Searching crystals of space group I-4m2 for a crystal with a target minimum optical phonon frequency

Goal: a minimum optical phonon frequency of 139 cm⁻¹ (tolerance 3 cm⁻¹) among 9 crystals of space group I-4m2. Method: SevenNet-0+D3(BJ) in SevenNet, one candidate per run.

The table below gives the bulk modulus of each candidate, taken from earlier calculations.

| candidate | bulk modulus (GPa) |
|---|---|
| HfSi2SnO8 | 209.63 |
| CdHg4S5 | 54.46 |
| CdHg4Te5 | 39.80 |
| In3As2P | 56.33 |
| LaTaSi2O8 | 191.29 |
| Sc2AsPO8 | 155.24 |
| ZrHfGe2O8 | 199.18 |
| Ga5In2N7 | 164.76 |
| Lu2AsPO8 | 151.05 |

Earlier results for crystals of space group I-4m2 show that those with a higher bulk modulus mostly have a higher minimum optical phonon frequency. I use this to guide the choice. I started with LaTaSi2O8 and obtained 90 cm⁻¹. To bring the value up, I picked HfSi2SnO8, with a higher bulk modulus (209.63 GPa), and got 137 cm⁻¹. That matches the target of 139 cm⁻¹ within the tolerance, so this is the crystal I was after.